Searching crystals of four elements for a wanted Young's modulus

Goal: a Young's modulus of 64.85 GPa, within 1.00 GPa. Candidates: 13 crystals of four elements. Method: Stillinger-Weber in LAMMPS 22 Jul 2025, one candidate per run. Earlier calculations give the mean nearest-neighbour distance of each candidate:

```
candidate    structure  mean nearest-neighbour distance (Å)
ZnCd5Se4S2          R3                               2.4978
Cd8Te4SeS3        P3m1                               2.6114
Zn5CdTe3S3        P3m1                               2.4637
ZnCd6Te6S           Cm                               2.6852
ZnHgTeS          P-4m2                               2.5152
Zn5HgTe5S         P3m1                               2.5783
Zn3HgTe2Se2       Pmm2                               2.5418
Zn4TeSeS2           Cm                               2.4127
Cd5HgSe3S3          Cm                               2.5526
Zn2Cd2Te3Se       P3m1                               2.6286
ZnHg5SeS5           P2                               2.4760
Cd2Hg2TeSe3       P3m1                               2.6495
Cd4HgSe4S          R3m                               2.5910
```

We use a trend from earlier results. In crystals of four elements, the Young's modulus is mostly lower when the mean nearest-neighbour distance is larger.

We calculate Cd5HgSe3S3 first. It gives 83.48 GPa. Above the target. Next candidate: Cd2Hg2TeSe3, with a larger mean nearest-neighbour distance of 2.6495 Å. Result: 58.17 GPa. From a straight line through the two most recent points, a mean nearest-neighbour distance of about 2.6239 Å is expected to meet the target. Among those left, Zn2Cd2Te3Se (2.6286 Å) is nearest, and its result is 59.04 GPa. Below the target. Next candidate: Cd4HgSe4S, with a smaller mean nearest-neighbour distance of 2.5910 Å. Result: 75.85 GPa. A straight line through the last two results reaches the target at a mean nearest-neighbour distance near 2.6156 Å. The closest candidate still left is Cd8Te4SeS3 (2.6114 Å), which gives 65.54 GPa. The result is within the tolerance of the target. We have found the crystal.